At what strain along a shortest lattice vector under uniaxial stress does As4P3Br3 (single layer) have a minimum direct gap of 0.78 eV, within 0.02 eV? Calculations with PBE in CP2K answer this. Of all possible settings, only -2.4, -1.2, 0, +1.2 and +2.4 % are covered by calculations.

The search begins at 0 %, with a result of 0.91 eV. The result exceeds the target. To find the direction, a second run follows at −1.2 % and yields 1.00 eV. A straight line through the last two runs reaches the target at about +1.7 %. The nearest available setting is +1.2 %, which gives 0.82 eV. The direction was right but the step too small. At +2.4 %, further on, the result is 0.73 eV. The search ends without a match. The target of 0.78 eV falls between the results for +1.2 % and +2.4 %, two neighbouring settings, and neither is within the tolerance. +1.2 % is closer, with 0.82 eV, and a straight line between the results meets the target at about +1.7 %.